For Mg2SiSnO6 (R3), we want a minimum direct gap of 3.497 eV (within 0.010 eV) and ask which biaxial strain in the (10-10) plane gives it. Calculations with PBE in GPAW 26.7.0 were used to find out. The calculations could be done at 0, +0.75, +1.5 and +2.25 % only.

We started at +1.5 % and got 3.373 eV. This is too low, and one run cannot tell us which way to go, so we tried +2.25 % next. It gives 3.296 eV.

From a straight line through the last two runs we expect the target at about +0.29 %. The nearest setting is 0 %, giving 3.498 eV. That is within the tolerance, so the search stops here.